Searching crystals that contain scandium for a target transverse speed of sound

To identify which of 12 crystals that contain scandium has a transverse speed of sound of 1.88 km/s within 0.20 km/s, we calculate the candidates one at a time with r2SCAN+D3(BJ) in the unnamed code.

The following table gives the mean atomic mass of each candidate, available before the search.

| candidate | structure | mean atomic mass (u) |
|---|---|---|
| ScGaAu2Se4 | P-3m1 | 103.06 |
| Sc2AlN3 | Immm | 26.49 |
| YSc2InN4 | I4/mmm | 43.71 |
| Sc3ZnGaCdO8 | R3m | 36.46 |
| ScZn2Ga3O8 | R-3m | 36.63 |
| ScAlGa4N6 | Cm | 36.24 |
| Sc3Zn2GaO8 | R-3m | 33.10 |
| YSc2AlN4 | I4/mmm | 32.73 |
| ScInN2 | P3m1 | 46.95 |
| Sc3Ga2InN6 | R3 | 39.43 |
| Sc4CN3 | Pm-3m | 29.23 |
| ScGaAu2O4 | P-3m1 | 71.58 |

We rely on earlier results for crystals that contain scandium, in which a higher mean atomic mass mostly accompanies a lower transverse speed of sound, to select among the candidates. A first calculation for Sc4CN3 gives 5.91 km/s. This is too high, so we turn to a crystal with a higher mean atomic mass: ScGaAu2Se4, with 103.06 u, gives 1.47 km/s. The value falls short of the target, and we choose ScGaAu2O4, whose mean atomic mass is lower at 71.58 u. It gives 2.32 km/s. Search terminated without result. From the results so far and the search rule, the sought crystal should have a mean atomic mass between 71.58 u and 103.06 u. None of the untried candidates falls in this interval. Closest value obtained: 1.47 km/s, for ScGaAu2Se4.